Tuning the mean nearest-neighbour distance of CuAuSn2 (Pnnm) through the thickness of a film with (010) faces

At which thickness of a film with (010) faces does the mean nearest-neighbour distance of CuAuSn2 (Pnnm) come to 2.645 Å, within 0.002 Å? This is answered with calculations using PBEsol in GPAW 26.7.0. The choice is limited to 3.6, 7.3, 10.9 and 14.6 Å, because runs were possible only at these settings.

The first run, at 10.9 Å, gives 2.651 Å. The value is too high. Since a single run does not show the direction, a second run follows at 3.6 Å, giving 2.626 Å.

The runs at 3.6 Å and 10.9 Å enclose the target, so we continue at 7.3 Å in between. This gives 2.645 Å. This is within the tolerance, so the search ended after three runs.